Al2AsP (P3m1): finding the right biaxial strain in the (11-20) plane for a target in-plane stress

What biaxial strain in the (11-20) plane puts the in-plane stress of Al2AsP (P3m1) at 2.9 GPa? Within 0.4 GPa is good enough. We try settings one by one with r2SCAN in GPAW. We can't pick any setting we like. We can run at -2.4, -1.2, +1.2 and +2.4 %, and only there.

First run: -2.4 %. Result: -4.1 GPa. So far the value is too low. We know that more stretching needs more tensile stress. So the next setting is +1.2 %. It gives 2.0 GPa. That step went the right way, but not far enough. So we go further, to +2.4 %. We get 4.0 GPa. Look at +1.2 % and +2.4 %. They are next to each other, and 2.9 GPa lies between their results. But neither is within the tolerance. +1.2 % is closer, with 2.0 GPa. If we join the two results with a straight line, we reach 2.9 GPa at roughly +1.7 %.

The table below lists every run so far, in order.

| strain (%) | in-plane stress (GPa) |
|---|---|
| -2.4 | -4.1 |
| 1.2 | 2.0 |
| 2.4 | 4.0 |